The density of AlCuO2 (P6_3/mmc) depends on the pressure. The aim is a value of 5.16 g/cm³, within 0.02 g/cm³. The runs use rigid-ion Morse in LAMMPS. Calculations are available only at 0, 4, 8 and 12 GPa.

At 8 GPa, the first run gives 5.39 g/cm³. A result that is too high calls for a change of setting. The change is chosen because pressure raises the density. 4 GPa is taken next. It yields 5.28 g/cm³.

A straight line through the last two runs reaches the target at about -0.4 GPa. The nearest available setting is 0 GPa. It gives 5.17 g/cm³. This value is close enough to the target. The search is complete.